Calculations with AM05 in SIESTA are made for one candidate at a time to find which of 12 crystals that contain sulfur has a formation energy of -0.4103 eV/atom to within 0.0300 eV/atom. The mean atomic mass is already known for all candidates and is listed as follows.

| candidate | structure | mean atomic mass (u) |
|---|---|---|
| AlGaAu2S4 | I-4 | 77.4 |
| Mg2TeS | P-4m2 | 52.1 |
| Zn4Te2SeS | Pm | 78.5 |
| Co3Pb2S2 | R-3m | 93.6 |
| CaMnSeS | R3m | 51.5 |
| TaNbCS | Imm2 | 79.5 |
| Cd3TeSeS | Cm | 96.0 |
| NaAgS | Cmcm | 54.3 |
| Cd6Se5S | P3m1 | 91.8 |
| MgCd4HgS6 | Cm | 72.2 |
| Zn2SeS | P-4m2 | 60.4 |
| CdHgSeS | R3m | 106.0 |

For crystals that contain sulfur, earlier results link a higher mean atomic mass to a mostly higher formation energy. The next candidate is chosen on that basis. The first candidate is TaNbCS. Its formation energy comes out as -0.7493 eV/atom. The result is too low. CdHgSeS, with a higher mean atomic mass (106.0 u), follows and gives -0.4237 eV/atom. This crystal meets the target, and no further candidates need to be checked.